We look for a density of 3.415 g/cm³, within 0.200 g/cm³, among 10 crystals of space group C222, calculating one candidate at a time with SevenNet-0 in SevenNet 0.13.0. The mean atomic mass of every candidate is already known:

```
candidate   mean atomic mass (u)
In6P5N                        71
WMo2Si6                       60
HfSi2O6                       37
Ga6P5N                        49
AuPdSn8                      125
Ge2SnO6                       40
Zr2HfNbO8                     48
Al6P5N                        28
Al8CuPtIr2                    72
TiGe2O6                       32
```

In earlier results for crystals of space group C222, the density mostly rises with the mean atomic mass, so a higher mean atomic mass points to a higher density. This guides our choice.

1. We start with Al6P5N. Its density comes out as 2.456 g/cm³.
2. The result is below the target, so we move to a higher mean atomic mass. The crystal HfSi2O6, at 37 u, gives 3.522 g/cm³.

This crystal meets the target within the tolerance, and the search ends after two runs.